Our goal is a crystal with an electronic permittivity of 2.89, allowing 0.10 either way. There are 13 crystals of space group P6_3/mmc to choose from, and each calculation, done with PBE in the unnamed code, covers one of them.

The table below lists the minimum direct gap of each candidate, known from earlier calculations.

```
candidate  minimum direct gap (eV)
AgBiO2                        1.66
YAlO3                         3.90
CaClF                         5.54
GaAgO2                        1.66
AlN                           3.25
LiGaO2                        2.85
AlCuO2                        2.56
GaCuO2                        1.47
YCuO2                         2.66
LaAgO2                        2.94
ScAgO2                        2.60
YAgO2                         2.73
CuScO2                        2.36
```

This trend holds for crystals of space group P6_3/mmc in earlier results: a larger minimum direct gap mostly comes with a lower electronic permittivity. It helps us decide which candidate to try.

1. As a first try we take YAgO2. The calculated electronic permittivity is 4.94.
2. Since the result exceeds the target, the next candidate has a larger minimum direct gap. This is CaClF (5.54 eV), which gives 2.91.

So this crystal is the one we were looking for.